For Cs2TiBr3Cl3 (R3m), we look for the pressure that brings the maximum zone-centre phonon frequency without LO shift to 322.62 cm⁻¹, allowing a tolerance of 0.70 cm⁻¹. Each run is a calculation with PBEsol in the unnamed plane-wave code. We should keep in mind that runs can only be made at the following settings: 0, 1.5, 3 and 4.5 GPa.

A first run at 0 GPa yields 318.79 cm⁻¹.

The first run used a setting at one end of the available range, and its value came out too low. Only settings on one side remain, so the next run uses 1.5 GPa. It gives 322.49 cm⁻¹. The result is close enough to the target of 322.62 cm⁻¹, and no further runs are needed.